**Searching crystals of space group P-4m2 for a wanted maximum atomic spin moment**

Out of 12 crystals of space group P-4m2, which one has a maximum atomic spin moment of 3.8 μB (within 0.1 μB)? To find out, we calculated the maximum atomic spin moment for the candidates one after the other, using PBE in VASP 6.6.1. From earlier calculations we already know the mean nearest-neighbour distance for every candidate. These values are shown here:

```
candidate,mean nearest-neighbour distance (Å)
MnCo4Ni3,2.4774
Na2MnZnAs2,2.7475
Mn3CuN,2.0580
Li2VS2,2.4282
Eu3LuCd2Hg2,3.2921
MnFe3CoNi3,2.4854
Mn2Ni3Rh3,2.5778
CrFeNi3Pt3,2.6029
Co2PCl,2.2170
RbMnCuN2,2.1914
HfTi2WO8,1.9836
Cr2HF,1.8418
```

Among crystals of space group P-4m2, earlier results show that a larger maximum atomic spin moment is mostly found where the mean nearest-neighbour distance is larger. This guided our choice. For Eu3LuCd2Hg2, our first candidate, we get a maximum atomic spin moment of 6.6 μB. This is too high, so next we tried a crystal with a smaller mean nearest-neighbour distance: Mn2Ni3Rh3, whose mean nearest-neighbour distance is 2.5778 Å. It gives 3.1 μB. The linear estimate from the last two results is a mean nearest-neighbour distance of about 2.7207 Å. We chose Na2MnZnAs2, the nearest of those left at 2.7475 Å, and got 3.8 μB. Since this is within the tolerance of the target, we can stop here.